Searching crystals of four elements for a target shear modulus

The question is which of 12 crystals of four elements has a shear modulus of 18.90 GPa, within 2.00 GPa. The shear modulus is calculated with SevenNet-0 in SevenNet, one candidate at a time.

The table below lists the formation energy of each candidate. These values come from earlier calculations.

```
candidate	structure	formation energy (eV/atom)
MnCd2NiS4	P3m1	-0.46
SmMn2AlAs	I4mm	-0.48
Al2In3As4P	R3m	-0.32
LuScTa2O8	P2	-3.29
Ba2SnPbO6	P4/mmm	-1.97
HfZn2SnO6	R3	-2.11
K2LiAlF6	Fm-3m	-3.20
Zn6CdHgSe8	Cm	-0.63
Rb4Ni3Pd3S8	C2	-0.75
AlCuSeS	Cc	-0.73
Si2GeSnO8	C2/m	-2.07
Al6SbAs2P3	C2	-0.50
```

For crystals of four elements, earlier data link formation energy and shear modulus in opposite directions. A higher formation energy mostly comes with a lower shear modulus. The search follows this link. The first crystal tried is Si2GeSnO8, with a shear modulus of 132.58 GPa. The value is too high. The next crystal, Al2In3As4P, has a higher formation energy of -0.32 eV/atom. The result is 19.26 GPa. This crystal reaches 18.90 GPa within the tolerance. The search stops here.